### Which of the crystals of space group Pmm2 has the wanted Debye temperature

Find which of 11 crystals of space group Pmm2 has a Debye temperature within 10 K of 473 K. Each candidate is calculated in turn, using r2SCAN in GPAW.

Each candidate's mean atomic mass is already available and is listed here.

\begin{tabular}{lr}
\hline
candidate & mean atomic mass (u) \\
\hline
ZnCdTeSe & 96 \\
Zn2Hg2SeS3 & 88 \\
ZnHgTeSe & 118 \\
ZnHgSeS & 94 \\
ZnCdSeS & 72 \\
ZnCdHg2SeS3 & 94 \\
SiGe & 50 \\
AlGaSbAs & 73 \\
AlGaSbP & 62 \\
Cd2Hg2SeS3 & 100 \\
Si11Ge & 32 \\
\hline
\end{tabular}

Among crystals of space group Pmm2, a higher mean atomic mass has mostly gone with a lower Debye temperature in earlier results, and we use this to choose.

First, ZnCdSeS: 247 K. Below target, so the next candidate has a lower mean atomic mass. This is Si11Ge, at 32 u, giving 615 K. A linear estimate from the last two results gives a mean atomic mass of roughly 47 u. The closest remaining candidate is SiGe, at 50 u, which gives 473 K. That matches the target within the tolerance, and the search is complete after three runs.